A crystal with a chosen minimum direct gap among crystals that contain selenium

The question is which of 11 crystals that contain selenium has a minimum direct gap of 4.068 eV, to within 0.090 eV. We answer it with PBE+D3(BJ) calculations in ABINIT, one candidate at a time.

Earlier calculations report the volume per atom of all candidates, and the table below summarises these values.

\begin{tabular}{lrr}
\hline
candidate & structure & volume per atom (Å³) \\
\hline
SnSeS & Cc & 28.205 \\
SnSeS & P3m1 & 24.030 \\
Bi2Se3 & R-3m & 28.158 \\
MgSe & rock salt & 19.968 \\
Ga3InSe2S2 & P3m1 & 24.200 \\
Al2SeS & P-3m1 & 22.964 \\
BeSe & wurtzite & 16.691 \\
Al4Te2SeS & Cm & 26.678 \\
SiSe2 & Ibam & 26.913 \\
SnSe2 & Ibam & 31.447 \\
In2SeS & P-3m1 & 27.916 \\
\hline
\end{tabular}

For crystals that contain selenium, earlier results link a larger volume per atom to a smaller minimum direct gap in most cases, which directs the search. The first candidate, SnSe2, gives 1.332 eV. This is too low, so we turn to a crystal with a smaller volume per atom: MgSe, with 19.968 Å³, gives 2.692 eV. Since the result is too low, the next candidate has a smaller volume per atom. For BeSe (16.691 Å³), we obtain 4.090 eV. This crystal therefore matches the target of 4.068 eV, and the search stops after three runs.